### Finding the biaxial strain in the (111) plane that gives Sr2ZrTiO6 (Fm-3m) the wanted in-plane stress

To find the biaxial strain in the (111) plane that brings the in-plane stress of Sr2ZrTiO6 (Fm-3m) to -3.3 GPa, within a tolerance of 0.7 GPa, a sequence of rigid-ion Morse calculations was run with LAMMPS 22 Jul 2025. In practice this question can only be addressed at -2, -1, +1 and +2 %, since these are the only settings at which runs are possible.

The search begins at +2 %, where the result is 6.1 GPa. The result so far was too high, and since more stretching needs more tensile stress, the next run used -1 %, which gave -3.4 GPa. This value is within the tolerance of the target, so no further runs were needed, and the search was complete after two runs.